We wish to determine the biaxial strain in the (001) plane that brings the minimum direct gap of GaB2N3 (Imm2) to 3.00 eV, to within 0.01 eV. The calculations are made in Quantum ESPRESSO 7.5 with PBEsol. In the present case, a calculation can be run at -1.6, -0.8, 0, +0.8 and +1.6 % only.

At +0.8 %, the calculated value is 3.03 eV. Because the value is too high and one run gives no sense of direction, we make a second run, at -0.8 %. This gives 3.09 eV. If we draw a straight line through the last two runs, it meets the target at roughly +1.60 %. We therefore take the nearest available setting, +1.6 %, and obtain 3.01 eV. This is within the tolerance of the target, so the search ends here after three runs.